To find the biaxial strain in the (0001) plane that gives Al2InAs3 (P3m1) a mean nearest-neighbour distance of 2.4663 Å (within 0.0010 Å), I ran a series of revPBE+D3(BJ) calculations in SIESTA. Of all the settings one might want, only -3, -2, -1 and 0 % can actually be computed.

A first run at −3 % comes out at 2.4568 Å.
The value so far is too low. Since stretching a crystal usually moves its atoms apart, the next setting to try is −2 %, which gives 2.4658 Å.
That falls within the tolerance around the target, which ends the search.